Among 10 cadmium-doped crystals that contain oxygen, one with a substitution energy of 4.302 eV, within 0.100 eV, was sought. Candidates were calculated one after another with PET-OMat-S+D3(BJ) in UPET.

For reference, the candidates' distances to the site's neighbours from earlier calculations were as follows.

```
candidate   crystal structure                             defect  mean distance to neighbours (Å)
MgZnSiGeO6                 R3         Cd-doped, cell of 40 atoms                            2.250
MgH2O2                      –  Cd-doped, sheet, cell of 35 atoms                            2.311
InCuO2               P6_3/mmc         Cd-doped, cell of 32 atoms                            2.293
MgZnGeSnO6                 R3         Cd-doped, cell of 40 atoms                            2.276
InAgO2                   R-3m         Cd-doped, cell of 28 atoms                            2.299
AlIn3O6                    R3         Cd-doped, cell of 40 atoms                            2.338
LiTaO3                    R3c         Cd-doped, cell of 40 atoms                            2.326
Na3AgO                  Pm-3m         Cd-doped, cell of 35 atoms                            3.331
MgGaInO4                  R3m         Cd-doped, cell of 28 atoms                            2.302
BiIO                   P4/nmm         Cd-doped, cell of 24 atoms                            2.392
```

The search drew on earlier results for cadmium-doped crystals that contain oxygen, in which a larger distance to the site's neighbours mostly coincided with a lower substitution energy.

The first candidate was Cd-doped MgZnGeSnO6, with a calculated substitution energy of 3.974 eV. Since the value fell short of the target, Cd-doped MgZnSiGeO6 was chosen for its smaller distance to the site's neighbours of 2.250 Å. Its result was 4.271 eV. With this result inside the tolerance, the crystal was identified and no further candidates were examined. The search used two runs.